Formation energy across crystals of three elements: search for a target value

This search looks through 9 crystals of three elements for a formation energy of -1.25 eV/atom, within 0.07 eV/atom. I ran PBE+U calculations in VASP for one candidate after another.

The candidates and their known mean atomic mass are as follows.

| candidate | mean atomic mass (u) |
|---|---|
| EuTiCo11 (Imm2) | 65.2 |
| VTl5O4 (Pmn2_1) | 113.7 |
| GdAsO4 (I4_1/amd) | 49.4 |
| EuPd3P (P4/nmm) | 100.4 |
| FeAuF3 (C2/c) | 62.0 |
| K4Mn2O5 (P2_1/c) | 31.5 |
| Sr2Mn6O13 (C2/m) | 33.9 |
| MnAg8O6 (R-3) | 67.6 |
| CoRh3O6 (Amm2) | 46.4 |

To choose among the candidates, I rely on earlier results for crystals of three elements, which show that those with a higher mean atomic mass mostly have a higher formation energy. I began with Sr2Mn6O13, whose formation energy I calculated as -2.17 eV/atom. To bring the value up, I picked EuTiCo11, with a higher mean atomic mass (65.2 u), and got -0.02 eV/atom. By a linear estimate from the last two results, the target corresponds to a mean atomic mass near 47.3 u. The closest candidate left is CoRh3O6, at 46.4 u. It gave -1.20 eV/atom. This crystal is the one I was looking for.